# A search among crystals that contain carbon for a given minimum direct gap

The aim is to find, among 13 crystals that contain carbon, one whose minimum direct gap is 2.139 eV within 0.060 eV. Candidates are done one at a time, with PBE in the unnamed code.

The mean nearest-neighbour distance of each candidate is known from earlier calculations. The table lists it.

\begin{tabular}{lr}
\hline
candidate & mean nearest-neighbour distance (Å) \\
\hline
TiZnCS (R3m) & 2.040 \\
SiC7 (P3m1) & 1.583 \\
Sc2CO (R3m) & 2.101 \\
GeSnC14 (P-4m2) & 1.672 \\
Si5SnC6 (P3m1) & 1.908 \\
SnCO4 (P2\_1) & 1.594 \\
SiC11 (Cm) & 1.568 \\
PbP2H5CI3 (Amm2) & 1.906 \\
BC2N (P222\_1) & 1.555 \\
MnCO3 (R-3c) & 1.478 \\
SiSnC2 (P6\_3mc) & 1.966 \\
Si2SnCO8 (Cmmm) & 1.689 \\
SnC (zinc blende) & 2.203 \\
\hline
\end{tabular}

For crystals that contain carbon, earlier results link mean nearest-neighbour distance and minimum direct gap. A larger mean nearest-neighbour distance usually comes with a smaller minimum direct gap. The next candidate is chosen on this basis.

SiC7 goes first and gives 3.325 eV.

This is above the target. A candidate with a larger mean nearest-neighbour distance is needed, and SiSnC2 (1.966 Å) is chosen. It gives 2.080 eV.

This crystal matches the target. The search ends after two runs.